Goal: the biaxial strain in the (100) plane at which the density of states near the Fermi level of Nb2Co7 (C2/m) reaches 1.505 states/eV per atom, within 0.002 states/eV per atom. Calculations with PBEsol in GPAW answer this. Only the settings -1.6, -0.8, 0, +0.8 and +1.6 % are available for runs.

The first result, at 0 %, is 1.474 states/eV per atom. This is too low, and one run does not show which way to go, so a second run follows at -1.6 %. It gives 1.506 states/eV per atom. This is within tolerance of the target, so the search ends. Between the runs, linear interpolation places exactly 1.505 states/eV per atom at about -1.550 %.